For CoCuAg2 (R3m), the question was which strain along [0001] under uniaxial stress would bring the mean nearest-neighbour distance to 2.629 Å, within 0.002 Å. Runs with PBE in VASP were made to settle it. Calculations were limited to the settings -3, -2, -1 and 0 %.

A first run was made at 0 %. It gave 2.638 Å.

At this stage the value was too high. It is known that stretching a crystal usually moves its atoms apart. The search therefore continued with -1 %, and the result was 2.629 Å. The value was within the tolerance of the target, which ended the search.